### Screening crystals of space group R3m that contain phosphorus for a target density

We search 11 crystals of space group R3m that contain phosphorus for one with a density of 5.392 g/cm³, give or take 0.070 g/cm³, running LDA in CP2K for one candidate at a time. Each candidate comes with a known mean atomic mass, as follows:

| candidate | mean atomic mass (u) |
|---|---|
| KTiPI | 61.21 |
| Al8AsP7 | 31.72 |
| AlInSbP | 73.63 |
| KTiPCl | 38.35 |
| Ga3In2P5 | 59.37 |
| Ga3In2As4P | 76.95 |
| SiSnAsP | 63.17 |
| AlGaIn2P4 | 56.28 |
| B5Sb2P3 | 39.05 |
| Ga3Sb2P5 | 60.76 |
| KTiPBr | 49.46 |

Within crystals of space group R3m that contain phosphorus, earlier results show that a higher mean atomic mass mostly means a higher density. The search relies on this rule for these crystals only.

Starting candidate KTiPCl. Result: 3.064 g/cm³. That is too low, so we move to a crystal with a higher mean atomic mass: Ga3In2As4P, at 76.95 u. It gives 5.361 g/cm³. That settles it. This crystal is the one sought, found after two runs.